Among 12 crystals of space group R-3m, a crystal is sought whose c-axis lattice thermal conductivity at 300 K equals 6.36 W/(m K), within 0.50 W/(m K). Each candidate is calculated in turn with PET-OMAD-S in UPET.

Earlier calculations give the transverse speed of sound of each candidate, as listed below.

| candidate | transverse speed of sound (km/s) |
|---|---|
| ScAl2GaN4 | 5.68 |
| Sc2GaIn2N5 | 3.66 |
| Al4C3 | 5.96 |
| YScAl2N4 | 5.09 |
| RbLaSe2 | 1.90 |
| YTlSe2 | 1.86 |
| NaInS2 | 2.69 |
| RbTlO2 | 1.90 |
| CsLaSe2 | 1.67 |
| KLaS2 | 2.33 |
| Zn2GaIn3O8 | 3.09 |
| CsBiTe2 | 1.37 |

Previous results show a trend within crystals of space group R-3m: a higher transverse speed of sound mostly goes with a higher c-axis lattice thermal conductivity at 300 K. The search uses this to choose.

First in line is YTlSe2. Its calculated c-axis lattice thermal conductivity at 300 K is 1.10 W/(m K).

Too low a result leads to Sc2GaIn2N5, a candidate with a higher transverse speed of sound (3.66 km/s). The calculation gives 4.79 W/(m K).

This is too low, so a crystal with a higher transverse speed of sound comes next: ScAl2GaN4, whose transverse speed of sound is 5.68 km/s. It gives 6.70 W/(m K).

In total three runs were needed to find the crystal that was looked for.